Finding the biaxial strain in the (100) plane at which RbKMnF4 (I4mm) reaches a target volume per atom

To answer at which biaxial strain in the (100) plane the volume per atom of RbKMnF4 (I4mm) reaches 18.8 Å³ within 0.1 Å³, runs with PBE in GPAW are carried out. Within this work, runs are possible at -1.5, 0, +1.5 and +3 % and at no other settings.

A first run is made at 0 % and gives 18.0 Å³.

It is known that stretching a crystal usually gives it more volume. With the present value too low, the next run therefore uses +3 %, which yields 18.8 Å³.

This is within the tolerance, so the search ends here.